Calculations with PBEsol in Quantum ESPRESSO were used to determine the biaxial strain in the (001) plane at which the minimum direct gap of ZnTe (zinc blende) reaches 1.217 eV, within 0.005 eV. No settings other than -1, -0.5, 0, +0.5 and +1 % were considered in the calculations.

The first run, at +1 %, gives 1.173 eV. A value that was too low was obtained in the first run, which used one of the two extreme settings. The remaining candidates all lay on one side, and 0 % was taken next. The result was 1.267 eV.

By a linear estimate from the last two runs, the target lies at about +0.53 %. The run is made at the nearest available setting, +0.5 %, and gives 1.219 eV. The deviation from the target is within the tolerance. The search was therefore closed.